Search of crystals of space group Cm that contain oxygen for a wanted density

To find a crystal among 13 crystals of space group Cm that contain oxygen with a density of 3.2 g/cm³ (within 0.1 g/cm³), I calculated candidates one at a time using PBEsol in CP2K 2026.2.

The mean atomic mass is already known for every candidate, as listed below.

| candidate | mean atomic mass (u) |
|---|---|
| Ga3InO6 | 42.00 |
| GaIn3O6 | 51.02 |
| AlGaIn2O6 | 42.23 |
| Ba2Sr2CaO5 | 57.00 |
| LaLu3Y2O9 | 65.71 |
| Ba2CuAgO3 | 70.58 |
| RbPTeH2O3 | 36.76 |
| SiGeO4 | 27.45 |
| ScIn3O6 | 48.54 |
| KPTeH2O3 | 30.96 |
| TaNbAl2O8 | 37.98 |
| AlGa3O6 | 33.21 |
| TaNb2VO10 | 41.26 |

To pick the next candidate, it helps that earlier results for crystals of space group Cm that contain oxygen show the density mostly rising with the mean atomic mass: a higher mean atomic mass tends to mean a higher density. For Ga3InO6, the first candidate, the calculation gives 6.1 g/cm³. That is too high, so a crystal with a lower mean atomic mass comes next: SiGeO4, whose mean atomic mass is 27.45 u. It gives 2.5 g/cm³. Drawing a straight line through the last two points, the target sits near a mean atomic mass of 30.28 u. The closest remaining candidate is KPTeH2O3 at 30.96 u, which gives 3.1 g/cm³. With that, the search is over, since this crystal meets the target within tolerance.